Selecting among crystals that contain copper by formation energy

This memo describes a search among 11 crystals that contain copper for a crystal whose formation energy is −1.14 eV/atom, within 0.07 eV/atom. Each candidate is calculated in turn with PBEsol in VASP 6.6.1.

The following table gives the mean nearest-neighbour distance of the candidates, based on earlier calculations.

| candidate | mean nearest-neighbour distance (Å) |
|---|---|
| CuSnO3 (R-3) | 2.042 |
| AlCuBrN (I2_12_12_1) | 2.017 |
| InCuSn (Cm) | 2.667 |
| In2CuAg (Pmm2) | 2.800 |
| CuRu2 (I4/mcm) | 2.342 |
| Al5Cu (R-3c) | 2.780 |
| Mn3Cu3Sb2As (P3m1) | 2.514 |
| CuIr (P-1) | 2.428 |
| Cu3Ru5 (Im-3m) | 2.558 |
| InCuW2O8 (C2/c) | 1.899 |
| CuSnP2 (I-42d) | 2.317 |

In earlier results for crystals that contain copper, the mean nearest-neighbour distance and the formation energy mostly rise together, so that a larger mean nearest-neighbour distance tends to mean a higher formation energy. The candidates are picked with this in mind.

The first candidate is Cu3Ru5, and its formation energy comes out at 0.53 eV/atom.

The result is above the target. We therefore move to a crystal with a smaller mean nearest-neighbour distance, namely InCuW2O8 (1.899 Å), which gives −1.87 eV/atom.

From the last two results, a straight line reaches the target at a mean nearest-neighbour distance of roughly 2.099 Å. The remaining candidate closest to this is CuSnO3, at 2.042 Å, and it gives −1.16 eV/atom.

The result lies within the tolerance, which makes this the crystal the search set out to find.